The search covers 10 crystals that contain indium, with an effective electron mass of 0.20 mₑ, within 0.02 mₑ, as the aim. One candidate at a time is calculated with PBEsol in VASP 6.6.1. For each candidate the band gap is known from earlier calculations and appears in the following table.

```
candidate       structure  band gap (eV)
Al3Ga4InAs8           R3m            0.5
ScAlIn4N6              Pm            0.7
K2InAgF6            Fm-3m            1.4
ScIn2BN4             C2/m            0.4
AlInAs2                Cm            0.6
Sr3TaIn3Si2O14       P321            2.9
Al2Ga9InN12            Cm            2.0
ScGaIn2O6           P-6m2            1.8
In2Ge2O7            Fd-3m            1.3
LaInAu2O4            C2/m            1.4
```

Earlier results for crystals that contain indium show that those with a larger band gap mostly have a larger effective electron mass. The choice of candidate follows this rule.

1. First, Al3Ga4InAs8 is calculated, giving 0.04 mₑ.
2. Since the result is too low, In2Ge2O7 is taken next, with its larger band gap of 1.3 eV. It gives 0.19 mₑ.

The result meets the target of 0.20 mₑ within the tolerance, so this is the crystal sought.